## Selection from crystals of three elements on the basis of formation energy

We require a crystal, from 11 crystals of three elements, whose formation energy is -0.408 eV/atom (tolerance 0.090 eV/atom). Each candidate is calculated in turn with the unnamed code at the PBE level.

The table below lists the mean nearest-neighbour distance of every candidate, as obtained in earlier calculations.

```
candidate	structure	mean nearest-neighbour distance (Å)
AlGa3O6	Cm	1.8520
ZnBe3O4	Amm2	1.6678
ScZr2V	Pmm2	3.0121
Zr4AlN3	P6_3/mmc	2.3672
ZnHgS2	Cm	2.4338
Y2ZnPt	P4/mmm	3.0456
MgRuO3	R3c	1.9982
VSeO5	Pnma	1.6863
LiY6Ag	P-6m2	3.3621
InCuO2	R-3m	1.9377
AgAu2Pd	F-43m	2.8218
```

For crystals of three elements, previous results indicate that the formation energy is mostly higher where the mean nearest-neighbour distance is larger. The choice of the next candidate follows this trend.

1. Starting with MgRuO3, the formation energy comes out at -1.601 eV/atom.
2. This is below the target, so a crystal with a larger mean nearest-neighbour distance was chosen next: AgAu2Pd, whose mean nearest-neighbour distance is 2.8218 Å. It gives -0.060 eV/atom.
3. The straight line through the two latest results meets the target at a mean nearest-neighbour distance of about 2.6358 Å. Among the remaining crystals ZnHgS2, with 2.4338 Å, is closest, and its result is -0.459 eV/atom.

This crystal fits the target, and the search stops here.